# Finding the biaxial strain in the (10-10) plane at which NaNbS2 (P6_3/mmc) reaches the wanted strain normal to the plane

At what biaxial strain in the (10-10) plane does NaNbS2 (P6_3/mmc) reach a strain normal to the plane of 1.06 %, to within 0.20 %? I run PET-OMAD-S calculations in UPET 0.3.1 to answer that. I can run the calculations at -3, -1.5, +1.5 and +3 % and at no other settings.

Starting at +3 %, I get a value of -1.70 %.

At this point the result is too low, and a crystal that is stretched in a plane usually gets thinner across it. That points to -1.5 %, and the run there gives 0.93 %. That is within the tolerance, and the search stops here.